### Adjusting pressure to reach a chosen lattice parameter b in HfWMo2N4 (P2/m)

At which pressure does the lattice parameter b of HfWMo2N4 (P2/m) come to 2.913 Å, within 0.001 Å? Calculations with PET-MAD-S 1.6, run in UPET, are used to settle this. The available settings are 0, 2, 4, 6 and 8 GPa, and runs at any other setting are not possible.

The initial run is made at 0 GPa and returns 2.920 Å.

The value obtained so far is too high. Because pressure usually shortens the lattice parameters, the search moves to 2 GPa, which gives 2.913 Å. This result lies within the tolerance around the target of 2.913 Å, so the search stops here after two runs.